**Search among films with (100) faces for a given ionisation energy**

The search is for a crystal among 11 films with (100) faces whose ionisation energy is 7.9 eV within 0.1 eV. Calculations with HSEsol in VASP are done for one candidate at a time. Geometries were taken from a previous relaxation with PBEsol. Earlier calculations provide band gap for all candidates, as summarised below.

```
candidate        crystal structure                     film  band gap (eV)
HfO2(100)                        –    7 Å, O at the surface            5.3
Ag2Se(100)              P2_12_12_1                    4.5 Å            2.1
LiCuS2(100)                   Pnnm                   11.7 Å            1.1
PaSbAs(100)                      –   9 Å, As at the surface            0.4
Al2AsP(100)                 Pmn2_1                    5.9 Å            0.9
Pb4TeSe3(100)                 C2/m                   21.4 Å            0.9
GaIn2As3(100)                I-4m2                    8.4 Å            1.5
Mg2Si2SeO5(100)                  –  12 Å, Se at the surface            1.8
Mg2Si2SO5(100)                   –   12 Å, S at the surface            3.7
ZrTiO4(100)                  I-4m2                    7.8 Å            4.6
PaSbP(100)                       –    9 Å, P at the surface            0.4
```

Since earlier results for films with (100) faces show that a higher ionisation energy is mostly found together with a larger band gap, the candidates were chosen accordingly. Ag2Se(100) was calculated first and gives 6.1 eV. To bring the result up, ZrTiO4(100) was tried, having a larger band gap of 4.6 eV. It gives 7.9 eV. The search therefore stops here, since this is the crystal that was sought.